**Band gap of BaZrAl2O6 (P4/mmm) as a function of pressure**

This section searches for the pressure that gives BaZrAl2O6 (P4/mmm) a band gap of 1.81 eV, with a tolerance of 0.01 eV. All runs use optB88-vdW, as implemented in VASP. Calculations are available only at 0, 5, 10 and 20 GPa.

At 0 GPa, the first run yields 1.74 eV.

Settings on only one side remain after the first run, at an extreme setting, returned a value that is too low. Running 10 GPa next gives 1.80 eV.

The result lies within the tolerance, so the search stops here.